**Biaxial strain in the (001) plane required for a target mean nearest-neighbour distance in PtIrO4 (Pmmm)**

Calculations with MACE-MPA-0 in MACE determine the biaxial strain in the (001) plane at which PtIrO4 (Pmmm) has a mean nearest-neighbour distance of 1.9840 Å, to within 0.0007 Å. Runs are available only at -1.5, -1, -0.5 and 0 %.

At 0 % the result is 1.9972 Å. The last result was too high. Given that stretching a crystal usually moves its atoms apart, −1 % is chosen next. It yields 1.9893 Å. A straight line through the last two runs reaches the target at about −1.67 %. The nearest available setting, −1.5 %, gives 1.9842 Å. This is within tolerance. The search ends.